## Selecting from crystals of space group Imm2 by mean nearest-neighbour distance

Among 14 crystals of space group Imm2, we looked for a mean nearest-neighbour distance of 2.39 Å, within 0.01 Å. The mean nearest-neighbour distance was computed with PET-OMAD-S in UPET for one candidate at a time. For each candidate, the table gives the known mean atomic mass.

| candidate | mean atomic mass (u) |
|---|---|
| Sc2GeSe3S | 61.64 |
| LuScInN3 | 62.79 |
| AlGa2As2P | 57.87 |
| TaNbTeC | 103.37 |
| ZrHfSi2SeS | 72.82 |
| Cd2HgS3 | 86.93 |
| Ge9Pb | 86.09 |
| Si2Ge3Sn | 65.46 |
| ScAlInN3 | 38.13 |
| La2AuIrSi2 | 120.53 |
| Al2AsP | 39.96 |
| Ga3In2P5 | 59.37 |
| AlGa2AsP2 | 50.55 |
| Al3Ga2Sb4As | 78.24 |

We guided the choice by a trend seen in earlier results for crystals of space group Imm2. Those with a higher mean atomic mass mostly show a larger mean nearest-neighbour distance.

The first candidate is TaNbTeC. Its mean nearest-neighbour distance is 2.43 Å.

The value is too high. The next candidate, Cd2HgS3, has a lower mean atomic mass of 86.93 u and gives 2.53 Å.

For Cd2HgS3, the value went the wrong way. The mean atomic mass alone does not decide the result. To lower the result, we chose Si2Ge3Sn, whose mean atomic mass is lower (65.46 u). This gives 2.43 Å.

A straight line through the last two results points to a mean atomic mass near 56.87 u. The nearest candidate left is AlGa2As2P (57.87 u), and it gives 2.39 Å.

The result is within the tolerance, so the search ends with this crystal after four runs.